**Finding a target electron affinity among films that contain fluorine**

Which of 10 films that contain fluorine has an electron affinity of 2.44 eV, within 0.20 eV? I calculate the electron affinity with PBE in Quantum ESPRESSO, one candidate at a time.

The table below lists the mean nearest-neighbour distance of each candidate, taken from earlier calculations.

| candidate | crystal structure | film | mean nearest-neighbour distance (Å) |
|---|---|---|---|
| CdF2(110) | fluorite | 9.7 Å | 2.330 |
| SrZnPF(100) | P4/nmm | 8.1 Å | 2.397 |
| BaCa2F6(010) | Immm | 11.7 Å | 2.423 |
| MgZnF4(100) | – | 13 Å, F at the surface | 1.998 |
| MgNiF4(100) | Cmmm | 13.2 Å | 1.984 |
| BiF3(001) | Pnma | 7.6 Å | 2.271 |
| SrF2(111) | fluorite | 10.1 Å | 2.512 |
| RbF(001) | rock salt | 5.7 Å | 2.773 |
| Mg2Zn2ClF7(100) | – | 13 Å, Cl at the surface | 2.059 |
| KCaCO3F(11-20) | P-6m2 | 12.9 Å | 1.779 |

For films that contain fluorine, a larger mean nearest-neighbour distance has mostly gone with a smaller electron affinity in earlier results, and this guides my choice.

The first candidate is SrF2(111), and its electron affinity comes out as 1.36 eV.

The result is below the target. I therefore choose SrZnPF(100), with a smaller mean nearest-neighbour distance of 2.397 Å, and get 2.57 eV.

This is the crystal I was after, which ends the search.